**Finding the biaxial strain in the (0001) plane at which Fe3Ni3Pt (R3m) reaches a wanted maximum atomic spin moment**

For Fe3Ni3Pt (R3m), we ask which biaxial strain in the (0001) plane gives a maximum atomic spin moment of 2.78 μB, with a tolerance of 0.01 μB, and answer it with LDA runs in SIESTA. We used structures previously relaxed at the PBE level. Runs can be performed at -2.4, -1.2, 0, +1.2 and +2.4 %, but not at any intermediate setting.

At 0 %, the first result is 2.72 μB. Too low so far. To see which way to move, we add a run at -1.2 %, giving 2.69 μB.

A straight line through the last two runs reaches the target at about +2.4 %. The nearest available setting, +2.4 %, gives 2.78 μB. That result meets the target of 2.78 μB within the tolerance, and we stop after three runs.